The aim is the share of K replaced by Rb giving K3Ta3B2O12 (P-62m) a mean nearest-neighbour distance of 1.8463 Å, within 0.0005 Å, found by PBEsol calculations in VASP. The computed data cover only the settings 0, 33.3, 66.7 and 100 %.

The search starts at 100 %, with 1.8532 Å. A value above the target at the outermost setting leaves settings on one side only. The next, 66.7 %, yields 1.8496 Å. A linear estimate places the target at about 36 %. The run at the nearest setting, 33.3 %, yields 1.8463 Å. The target of 1.8463 Å is thus met within the tolerance.